Among 13 crystals that contain iron, a crystal with a Debye temperature of 286.6 K, within 10.0 K, is sought. Calculations with MACE-MPA-0 in MACE are carried out for one candidate after another. The mean atomic mass of each candidate is already known and is listed below.

| candidate | structure | mean atomic mass (u) |
|---|---|---|
| Fe3Pd | C2/m | 68.5 |
| Fe3Co2 | I4/mmm | 57.1 |
| FeRu7 | Fm-3m | 95.4 |
| MnFe2Ni7Pd2 | Pmm2 | 65.9 |
| MnFeB2 | Pmc2_1 | 33.1 |
| Fe2Ni3Pt3 | C2/m | 109.1 |
| HfCdFe2Re2 | Pm | 129.2 |
| MnFe3NiPt3 | P2/m | 108.3 |
| Fe3Co4Pt5 | Pmmm | 114.9 |
| Fe7W | Im-3m | 71.8 |
| Fe2SiSn | P-6m2 | 64.6 |
| V7Fe | I4/mmm | 51.6 |
| Sc2FeBiO6 | R3 | 45.1 |

Earlier results for crystals that contain iron show that those with a higher mean atomic mass mostly have a lower Debye temperature. This was used to guide the choice of candidates. First, FeRu7 is calculated, giving a Debye temperature of 539.3 K. A crystal with a higher mean atomic mass is required, as the last value is too high. HfCdFe2Re2, whose mean atomic mass is 129.2 u, yields 289.1 K. The target of 286.6 K is matched within the tolerance by this crystal, and the search was closed after two runs.